To establish the share of Ge replaced by Sn at which the longitudinal speed of sound of Ge (diamond) equaled 4.12 km/s to within 0.06 km/s, a series of PBEsol calculations was run in VASP. Only the settings 0, 37.5, 50, 87.5 and 100 % were available for the calculations.

The search began at 100 %, which gave 3.54 km/s.

An extreme setting was used first, and its result was too low. This left settings on one side only. Of these, 50 % was calculated next, with a result of 4.11 km/s.

This value fell within the tolerance, so the search was concluded after two runs.